We seek, among 15 crystals of space group P-3m1, a crystal whose density is 8.1 g/cm³, to within 0.2 g/cm³. Candidates are calculated one after another with HSE06 in the unnamed code.

We know the mean atomic mass of all candidates beforehand. It is given in the table.

| candidate | mean atomic mass (u) |
|---|---|
| CaCu2Se2 | 65.0 |
| Ba2SrCaNb2O9 | 48.8 |
| TiNbAlC | 44.9 |
| In3Cu2 | 94.3 |
| Al3Ru2 | 56.6 |
| Al3Cu2 | 41.6 |
| Ga3Cu2 | 67.3 |
| Lu3Sb2S | 133.4 |
| SrCaO2 | 39.9 |
| Y3Mg2Zn | 63.5 |
| Cr6GeSn | 62.9 |
| Ti3NO2 | 31.6 |
| Ti3PO2 | 34.4 |
| Al3Co2 | 39.8 |
| In3Ir2 | 145.8 |

Earlier work on crystals of space group P-3m1 shows a common tendency. Those with the higher mean atomic mass mostly also have the higher density. The next candidate is chosen with this in mind. The first candidate is CaCu2Se2. Its density comes out as 5.4 g/cm³. The value lies below the target. A higher mean atomic mass is called for, and In3Cu2, at 94.3 u, gives 8.0 g/cm³. The tolerance is satisfied. The search ends with this crystal.